## Share of Li replaced by Na as a control on the lattice parameter c of LiC (Immm)

Goal: a lattice parameter c of 5.741 Å for LiC (Immm), within 0.050 Å, by choice of share of Li replaced by Na. The runs are done with r2SCAN in the unnamed code. Only the settings 0, 33.3, 50, 83.3 and 100 % are available for runs.

We start at 0 % and obtain 5.358 Å. The first result, taken at an end of the range, was too low. This leaves only one direction open. Running with 50 % gives 5.945 Å. The last two runs define a line that meets the target near 33 %. Running at 33.3 %, the nearest setting, gives 5.732 Å. This meets the target of 5.741 Å within the tolerance, and the search stops.